### Which strain along [0001] under uniaxial stress brings GaAlN2 (P3m1) to the wanted mean nearest-neighbour distance?

This report tracks a search: we vary the strain along [0001] under uniaxial stress for GaAlN2 (P3m1) until its mean nearest-neighbour distance reaches 1.9174 Å within 0.0010 Å, calculating with SevenNet-l3i5+D3(BJ) in SevenNet. We restrict the search to -1, 0, +1 and +2 %, since the setup allows runs at these settings only.

We start at 0 % and get 1.9093 Å. The last run leaves the value too low. It is known that stretching a crystal usually moves its atoms apart. Accordingly, the next run takes +2 %, giving 1.9196 Å. Since the target falls between the values at 0 % and +2 %, the next run is at +1 %. It yields 1.9146 Å. The results for the neighbouring settings +1 % and +2 % straddle 1.9174 Å, and neither is close enough. The search settles on +2 %, the closer of the two, with 1.9196 Å. A linear fit between them reaches the target at about +1.6 %.